### Matching a target transverse speed of sound within crystals of space group P4/mmm

This section searches 13 crystals of space group P4/mmm for a transverse speed of sound of 3.39 km/s, with a tolerance of 0.06 km/s. The transverse speed of sound is calculated for each candidate in turn, with PET-OMat-S in UPET 0.3.1. Earlier calculations give the mean nearest-neighbour distance of each candidate, as listed below.

```
candidate	mean nearest-neighbour distance (Å)
Al2RhMo	2.663
LuGa2Pt	2.889
TiNbRu2	2.682
Ti2RhRu	2.677
In4NiAu	2.744
MnFeCo2Ni2Pt2	2.516
Fe6CoNi	2.461
AgMo	2.665
TiTaNb2N4	2.169
NiCu6Pt	2.540
Co5NiRu2	2.497
NbAlPb2O6	2.108
TiRu2W	2.651
```

For crystals of space group P4/mmm, earlier results suggest that the transverse speed of sound is mostly lower where the mean nearest-neighbour distance is larger. The choice of candidates follows this trend. The first candidate is Al2RhMo, with a transverse speed of sound of 3.07 km/s. To bring the value up, a crystal with a smaller mean nearest-neighbour distance is chosen: NiCu6Pt, at 2.540 Å. It gives 2.30 km/s. The result for NiCu6Pt does not follow the rule of thumb and lies further from the target. Other factors besides the mean nearest-neighbour distance play a part, and the search goes on. Since the value is too low, the search turns to a smaller mean nearest-neighbour distance, choosing NbAlPb2O6 (2.108 Å). It gives 3.39 km/s. With this result the target is met, and the search among the crystals is complete.